Aim: find the biaxial strain in the (001) plane at which Si3Ge2C3 (Cmm2) has an in-plane stress of -4.18 GPa, within 0.40 GPa, using PET-MAD-S 1.6 in UPET. We can run at -1.5, -0.75, +0.75 and +1.5 % only.

Starting at +1.5 % gives 4.07 GPa. The current result is too high. This points to -0.75 %, because more stretching needs more tensile stress, and the run at -0.75 % gives -2.12 GPa. From the last two runs, a straight line points to about -1.50 %. Running at the nearest setting, -1.5 %, gives -4.40 GPa. With this result inside the tolerance, the search is complete.